# Search over strain along [010] under uniaxial stress for a target band gap of SrZr2PbO6 (Pmm2)

The target was a band gap of 3.418 eV, within 0.010 eV, for SrZr2PbO6 (Pmm2), to be reached by choosing the strain along [010] under uniaxial stress. The calculations were done with PBE in VASP 6.6.1. Only -3.6, -2.4, -1.2 and 0 % were available as settings for the runs.

A first run was made at 0 %, giving 3.334 eV. Because the first run had already used an extreme setting and its value was too low, the search could only move in one direction. The next run used -2.4 %, which gave 3.494 eV. A straight line through the last two runs reached the target at about -1.3 %. The nearest available setting was -1.2 %, which gave 3.412 eV. That value was close enough to 3.418 eV, and the search stopped there, having taken three runs.

Every run mentioned above appears in the table below, in the order it was made.

| strain (%) | band gap (eV) |
|---|---|
| 0 | 3.334 |
| -2.4 | 3.494 |
| -1.2 | 3.412 |